Which of 10 crystals of space group I-4m2 has an elastic constant C12 of 56.7 GPa, within 0.4 GPa? The elastic constant C12 is calculated with r2SCAN in VASP 6.6.1, one candidate at a time. Previous calculations have established the formation energy of all the candidates, which are summarised in the table below.

| candidate | formation energy (eV/atom) |
|---|---|
| Al3SbAs2 | -0.4733 |
| Ga3SbAs2 | -0.3500 |
| In3SbAs2 | -0.3222 |
| GaIn2Bi2P | -0.1009 |
| Al4GaAs3P2 | -0.6242 |
| Al3As2P | -0.6642 |
| GaB2PN2 | -0.3992 |
| Ga3As2P | -0.4700 |
| AlIn4P5 | -0.4335 |
| LaNbSiGeO8 | -2.7539 |

Earlier results for crystals of space group I-4m2 show that those with a higher formation energy mostly have a lower elastic constant C12, and this guides the choice among the candidates.

1. Calculated first, In3SbAs2 has an elastic constant C12 of 24.2 GPa.
2. The result falls short of the target, and the search turns to a lower formation energy. The choice is LaNbSiGeO8, at -2.7539 eV/atom, which yields 56.7 GPa.

With this value close to 56.7 GPa, the search has found its crystal after two runs.